A screen of sheets that contain arsenic for a chosen electron affinity

We screened 11 sheets that contain arsenic for an electron affinity of 3.566 eV, within 0.030 eV, by calculating one candidate at a time with HSE06 in VASP 6.6.1. All calculations used structures previously relaxed with PBEsol. The band gap of each candidate, known from earlier calculations, is listed below.

```json
[
  {"candidate": "BAs", "band gap (eV)": 1.2},
  {"candidate": "CdSnAs2S6", "band gap (eV)": 2.0},
  {"candidate": "As2S3", "band gap (eV)": 2.9},
  {"candidate": "Si3As2P", "band gap (eV)": 2.2},
  {"candidate": "SbAsI6", "band gap (eV)": 2.7},
  {"candidate": "AsCl3", "band gap (eV)": 3.9},
  {"candidate": "AlBAs2", "band gap (eV)": 2.2},
  {"candidate": "BiAsTe2Se", "band gap (eV)": 0.9},
  {"candidate": "As2Te2Se", "band gap (eV)": 1.4},
  {"candidate": "SiAs", "band gap (eV)": 2.3},
  {"candidate": "Sb2As2Te5S", "band gap (eV)": 0.8}
]
```

Previous results on sheets that contain arsenic showed the band gap and the electron affinity mostly moving in opposite directions, those with a larger band gap having a smaller electron affinity. This guided the search.

The search started with As2Te2Se and obtained 3.901 eV.

The result exceeded the target, so a candidate with a larger band gap was calculated next. For SiAs, with 2.3 eV, the result was 3.446 eV.

Since the value fell short of the target, the next candidate was chosen with a smaller band gap. The calculation for CdSnAs2S6 (2.0 eV) yielded 4.190 eV.

As the result was too high, Si3As2P followed, with a larger band gap of 2.2 eV. It gave 3.553 eV.

The result met the target of 3.566 eV within the tolerance, and this crystal was taken as the one sought.